Using PBEsol in the unnamed code, I calculate the width of the top valence band of one candidate at a time, looking among 10 crystals that contain selenium for a value of 1.55 eV within 0.06 eV.

For each candidate, the volume per atom is already known from earlier calculations:

```
candidate     structure  volume per atom (Å³)
CrAgSe2             R3m                  20.2
MoSe2      2H-MoS2 type                  18.6
K2Se       antifluorite                  36.7
CdIn2Se4          P-42m                  28.2
GeSe           GeS type                  20.8
CaSe          rock salt                  25.3
CdGa2Se4            I-4                  25.2
CdSe        zinc blende                  28.1
ZrSeO            P4/nmm                  14.6
GaCuSe2    chalcopyrite                  21.5
```

Guide for the choice: in earlier results for crystals that contain selenium, crystals with a larger volume per atom have mostly had a smaller width of the top valence band.

The search begins with GaCuSe2, with a width of the top valence band of 1.02 eV. That is too low, so I turn to a crystal with a smaller volume per atom: MoSe2, at 18.6 Å³. It gives 1.53 eV. This crystal fits the requirement. Search complete.